For PbTiO3 (P4mm), the biaxial strain in the (100) plane is varied until the band gap is within 0.006 eV of 3.556 eV. All runs use PBE0 in VASP. The calculations use structures previously relaxed with PBEsol. Runs exist for -1.5, -0.75, 0, +0.75 and +1.5 % only. Other settings are not covered.

Starting value: 3.609 eV at +0.75 %. This is too high. A single run does not show which direction lowers the value, so a second run is made at +1.5 %. It gives 3.622 eV. A straight line through the last two runs reaches the target at about -2.31 %. The nearest available setting is -1.5 %, which gives 3.510 eV. From the last two points, a straight line predicts the target at about -0.27 %. Running at 0 %, the nearest available value, gives 3.599 eV. A linear estimate based on the last two runs gives -0.72 %. The closest available setting is -0.75 %. It yields 3.556 eV. With 3.556 eV at -0.75 %, the target of 3.556 eV is met after five runs.